We look for the strain along [11-20] under uniaxial stress at which ZnO (wurtzite) has a transverse strain of 0.288 %. A deviation of up to 0.050 % is accepted. Each run is a PET-OMat-S+D3(BJ) calculation with UPET 0.3.1. Runs can be done at -1.5, -0.75, +0.75 and +1.5 % and nowhere else. Any answer has to come from one of these settings.

The search begins at +0.75 %, with a result of -0.255 %. So far the result is too low. From physics, a crystal that is stretched in one direction usually shrinks across it. The next setting is chosen on the side this points to. -0.75 % gives 0.270 %. Result: -0.75 % gives 0.270 %, which meets the target.